Out of 10 titanium-doped crystals, we look for one with a substitution energy of −0.414 eV, within 0.060 eV, and compute the substitution energy one candidate at a time with PET-OMAD-S in UPET 0.3.1. The table below collects the change in volume per atom of each candidate, as earlier calculations give it.

| candidate | crystal structure | defect | change in volume (%) |
|---|---|---|---|
| TaCo3Ni3Mo | Amm2 | Ti-doped, cell of 32 atoms | −0.63 |
| Nb2AsP | Cm | Ti-doped, cell of 24 atoms | −0.22 |
| Hf5N4 | R-3m | Ti-doped, cell of 36 atoms | −0.85 |
| Ta2RuW | P4/mmm | Ti-doped, cell of 32 atoms | −0.43 |
| ZrNi2Si2 | I4/mmm | Ti-doped, cell of 25 atoms | −1.06 |
| YAlRu3Si | P-6m2 | Ti-doped, cell of 36 atoms | −1.10 |
| LuH2 | fluorite | Ti-doped, cell of 24 atoms | −6.34 |
| TaNb3C4 | Pmm2 | Ti-doped, cell of 32 atoms | −0.51 |
| Nb4Al2CN | P-3m1 | Ti-doped, cell of 32 atoms | −0.40 |
| ZrBeB | P-6m2 | Ti-doped, cell of 24 atoms | −2.03 |

For titanium-doped crystals, earlier results tell us something useful: when the change in volume per atom is larger, the substitution energy is mostly lower. So we let the change in volume per atom steer the search.

We start with Ti-doped Nb4Al2CN, and its substitution energy comes out at −0.564 eV.

The result is below the target, so we go for a smaller change in volume per atom. With Ti-doped TaCo3Ni3Mo, at −0.63 %, we get −0.409 eV.

That is the one we want, so we stop the search after two runs.